Target for PtSe2 (single layer): a film height of 2.731 Å, within 0.005 Å. I change the biaxial strain in its plane and calculate each setting with PBEsol in SIESTA. The settings open to me are -0.75, 0, +0.75 and +1.5 %, and nothing else.

At 0 % the result is 2.700 Å. Below target. One run is not enough to choose a direction, so next is −0.75 %, giving 2.732 Å. This is within tolerance, so the search ends after two runs.